The aim here is to find the pressure at which the lattice parameter c of InNi2 (P6_3/mmc) reaches 5.1219 Å, within 0.0030 Å. Calculations with r2SCAN in VASP 6.6.1 provide the answer. Runs are available at 0, 1.5, 3, 4.5 and 6 GPa and at no other settings.

To begin with, a run at 0 GPa gives 5.1897 Å. So far the result is too high. Physics offers a guide here: pressure usually shortens the lattice parameters. Following that hint, the next run uses 3 GPa and yields 5.1535 Å. On a linear estimate, the target lies at about 5.6 GPa. The nearest setting that can be used is 6 GPa, and it gives 5.1204 Å. That is within the tolerance, so the search ends there, after three runs.